**Finding the right share of Ru replaced by Ag for a chosen lattice parameter c in IrRu5 (P-6m2)**

We look for the share of Ru replaced by Ag that gives IrRu5 (P-6m2) a lattice parameter c of 12.83 Å, within 0.01 Å. Each run is a PBEsol calculation in VASP. Runs were possible at a fixed set of settings only. These were 0, 2.22, 5 and 20 %.

At 0 %, the calculation gives 12.80 Å.

With 5 %, the value is 12.87 Å. This setting comes next because the first run, at one end of the range, gave a value that was too low. Only one side was left to try.

A linear estimate puts the target at roughly 2.1 %. We try 2.22 %, the nearest setting, and get 12.83 Å.

This is close enough to the target of 12.83 Å. The search stops after three runs.